### Identifying a crystal with a required Fermi velocity among crystals that contain indium

Which of 17 crystals that contain indium has a Fermi velocity of 7.8 ×10⁵ m/s within 0.3 ×10⁵ m/s? To answer this, candidates were calculated one after another using PBE+D3(BJ) as implemented in Quantum ESPRESSO.

Earlier calculations provide the mean nearest-neighbour distance for every candidate. These values are collected in the following table.

```
candidate     structure  mean nearest-neighbour distance (Å)
InS         zinc blende                                 2.70
InS           NiAs type                                 2.82
InSe          NiAs type                                 2.93
LiIn          CsCl type                                 2.87
InS           rock salt                                 2.81
InAuAsI            P3m1                                 2.72
InN             WC type                                 2.37
InBSbN               Cm                                 1.79
InAuAsCl           P3m1                                 2.61
InTe          rock salt                                 3.09
In2PN             P-6m2                                 2.32
In2Au      antifluorite                                 2.85
InAs             P4/nmm                                 2.80
InP              P4/nmm                                 2.68
InBi             P4/nmm                                 3.15
InAuAsBr           P3m1                                 2.65
GaInO2             P4mm                                 2.05
```

For crystals that contain indium, earlier calculations indicate that the Fermi velocity is mostly higher where the mean nearest-neighbour distance is larger. This relation informed the order in which candidates were examined. The first candidate is In2Au, for which the Fermi velocity comes out at 11.4 ×10⁵ m/s. Being above the target, this result points to a smaller mean nearest-neighbour distance. InN, with 2.37 Å, was therefore calculated next and gives 4.0 ×10⁵ m/s. From the last two results, a linear estimate gives a mean nearest-neighbour distance of approximately 2.62 Å. Among the candidates not yet calculated, InAuAsCl (2.61 Å) is nearest, and its value is 4.0 ×10⁵ m/s. The value lies below the target. The next candidate, InS (rock salt), has a larger mean nearest-neighbour distance of 2.81 Å and yields 7.7 ×10⁵ m/s. Its value matches the target of 7.8 ×10⁵ m/s within the tolerance, so this is the crystal being looked for.